The question here is which of 8 crystals of four elements has a longitudinal speed of sound of 6.872 km/s, within 0.050 km/s. The longitudinal speed of sound is calculated with MACE-MPA-0 in MACE, one candidate at a time. The table below lists the mean nearest-neighbour distance for each candidate, taken from earlier calculations.

| candidate | structure | mean nearest-neighbour distance (Å) |
|---|---|---|
| Y2GaInN4 | P2/m | 2.3161 |
| TaW2MoN4 | P-3m1 | 2.1879 |
| AlGa5AsP5 | Cm | 2.3285 |
| PtIr3Si3Ge | Pm | 2.4379 |
| TiCdNiCu | P4mm | 2.6080 |
| KLiTa2S6 | Cmmm | 2.5467 |
| Ga6Sb2P3N | P3m1 | 2.3389 |
| Pt3Ir5WMo7 | Pm | 2.7092 |

The choice was guided by earlier results for crystals of four elements, where those with a larger mean nearest-neighbour distance mostly had a lower longitudinal speed of sound.

I started with KLiTa2S6, which gave 4.971 km/s. Since the result is below the target, I moved to a smaller mean nearest-neighbour distance and took TaW2MoN4 (2.1879 Å), which gave 6.864 km/s. Since that is close enough to 6.872 km/s, this crystal is the one the search was meant to find, and the search ends after two runs.